Ionisation energy across films that contain oxygen and the search for a target value

We want to find, among 10 films that contain oxygen, one with an ionisation energy of 7.154 eV, give or take 0.200 eV. I calculate the ionisation energy with rev-vdW-DF2 in VASP for one candidate after the other. The crystal structures were relaxed beforehand with a different method, PBE.

We already have the band gap of each candidate from earlier calculations. I have listed them here:

```
candidate        crystal structure                    film  band gap (eV)
ZrO2(010)                   P2_1/c                  10.5 Å           1.77
Mg2TiSnO6(0001)                  –  9 Å, Sn at the surface           1.96
SiO2(001)                        –   9 Å, O at the surface           3.41
HfO2(100)                   Pca2_1                  10.5 Å           4.04
SiGeO4(010)                   Cmmm                  12.4 Å           2.14
SnSiO4(100)                 Pmn2_1                   9.0 Å           0.28
NbCuO3(100)                   C2/m                  10.2 Å           1.39
ZrHfO4(100)                   Pmmn                   7.2 Å           3.54
Cs6IClO2(11-20)              P-6m2                  16.2 Å           1.01
MgTiO3(0001)                     –  9 Å, Ti at the surface           2.10
```

Earlier results for films that contain oxygen show that those with a larger band gap mostly have a higher ionisation energy, so I used that to guide the choice.

1. I started with MgTiO3(0001), which gave 4.589 eV.
2. The result lies below the target. The next candidate was ZrHfO4(100), with a larger band gap of 3.54 eV, and it gave 6.217 eV.
3. That is too low, so the next candidate has a larger band gap: HfO2(100), with 4.04 eV. It gave 7.281 eV.

Since that is close enough to 7.154 eV, this crystal is the one the search was meant to find, and the search ends after three runs.